A value of the strain along [001] under uniaxial stress is looked for at which the volume per atom of MoB (I4_1/amd) lies within 0.01 Å³ of 10.05 Å³. The calculations are done in the unnamed plane-wave code with HSEsol. It should be kept in mind that runs are possible at 0, +1, +2 and +3 % and at no other settings.

The first run is made at 0 %, and a value of 10.00 Å³ is obtained. A value that is too low has been obtained. As stretching a crystal usually gives it more volume, the next run is made at +2 %. This run yields 10.11 Å³. From the last two runs, a straight line gives about +0.9 % for the target. The closest available setting, +1 %, is chosen, and 10.05 Å³ is found. The target is therefore met within the tolerance, and the search ends here after three runs.